We have 8 crystals of space group P-6m2 that contain platinum and want the one with a Fermi velocity of 1.9 ×10⁵ m/s, allowing 0.1 ×10⁵ m/s. The Fermi velocity is calculated with PBE in VASP for one candidate at a time. From earlier calculations we already know the volume per atom of every candidate. Here they are:

| candidate | volume per atom (Å³) |
|---|---|
| NiPtRu2 | 13.65 |
| CdPt2Sn | 20.84 |
| NiCuPt2 | 13.86 |
| Ni3Pt | 12.46 |
| FeNi2Pt | 12.62 |
| Ni2CuPt | 12.70 |
| LaPtSb | 25.75 |
| CoCuPt2 | 13.83 |

Earlier results tell us something useful here: among crystals of space group P-6m2 that contain platinum, the Fermi velocity is mostly higher when the volume per atom is larger. The choice of candidates follows this trend.

1. For CdPt2Sn, our first candidate, the calculation gives 8.0 ×10⁵ m/s.
2. That is too high, so the next candidate should have a smaller volume per atom: Ni3Pt, with 12.46 Å³. It gives 1.9 ×10⁵ m/s.

That meets the target of 1.9 ×10⁵ m/s within the tolerance, so this is the crystal we wanted.